### Si7Sn9 (P3m1): lattice parameter a controlled by pressure

Question: at which pressure does the lattice parameter a of Si7Sn9 (P3m1) reach 4.1509 Å, within 0.0080 Å? Calculations with PBEsol in SIESTA answer it. Only the settings 0, 2, 4 and 6 GPa are available for runs.

Starting at 4 GPa, the result is 4.1754 Å. 6 GPa is chosen next, because the value is too high and pressure usually shortens the lattice parameters. It gives 4.1357 Å. No setting meets the target. 4 GPa and 6 GPa are neighbours whose results bracket 4.1509 Å, but neither lies within the tolerance. The closer is 6 GPa, with 4.1357 Å. A straight line between the two reaches 4.1509 Å at about 5.2 GPa.